# Solution: choosing one of the crystals that contain silicon by its mean nearest-neighbour distance

Question: which of these 9 crystals that contain silicon reaches a mean nearest-neighbour distance of 2.392 Å, within 0.030 Å? I answer it by calculating candidates one by one with MS2 in GPAW. I use the known mean atomic mass of the candidates, given in the following table.

| candidate | mean atomic mass (u) |
|---|---|
| AlSiP (P3m1) | 29 |
| SiGe7 (P-43m) | 67 |
| ZrSiO4 (F-43m) | 31 |
| ScAuSi (half-Heusler) | 90 |
| Ca3SiO (Pm-3m) | 33 |
| Si2GeC (P-4m2) | 35 |
| BeSiAs2 (I-42d) | 47 |
| TiSiO4 (Cmmm) | 23 |
| Ni3RuSi2Ge2 (Pm) | 60 |

In earlier results for crystals that contain silicon, the mean nearest-neighbour distance is mostly larger when the mean atomic mass is higher. This tells me which candidate to try. For BeSiAs2, my first candidate, I obtain 2.280 Å. The result is below the target. Next I try Ni3RuSi2Ge2, whose mean atomic mass is higher (60 u), and obtain 2.333 Å. A linear estimate from the last two results gives a mean atomic mass of about 74 u. The closest remaining candidate is SiGe7 (67 u), which yields 2.429 Å. Answer: no match found. Going by the results so far and the rule I followed, the mean atomic mass of the wanted crystal should lie between 60 u and 67 u. No untried candidate falls in this interval. The nearest value came from SiGe7, with 2.429 Å.